Among 11 sheets that contain lead, one is wanted with an electron affinity of 4.71 eV, give or take 0.08 eV. The electron affinity comes from LDA calculations in GPAW, run for one candidate at a time. The structures used here come from an earlier relaxation with rev-vdW-DF2.

Here are the candidates together with their band gap, as found in earlier calculations.

```
candidate	form	band gap (eV)
PbCl2	parallel, Cl over Cl	2.83
BaSn2PbF8	single layer	4.35
SnPbBr4	2 layers	2.04
GePbPBr	2 layers	0.52
PbBi2Te4	parallel, Te over Te	0.78
PbSeO3	2 layers	3.10
CdPbBr4	single layer	2.98
MgPbO2	4 layers	1.93
PbSe	2 layers	0.96
PbHClO	single layer	3.21
Sn2PbO3	2 layers	1.36
```

For sheets that contain lead, earlier results point to a simple pattern: the band gap and the electron affinity tend to move in opposite directions. A larger band gap mostly means a smaller electron affinity, and the choice follows from that. A first calculation for PbCl2 yields an electron affinity of 4.41 eV. Since the result is below the target, a crystal with a smaller band gap comes next. SnPbBr4, at 2.04 eV, gives 4.67 eV. This crystal is within the tolerance, and the search is complete.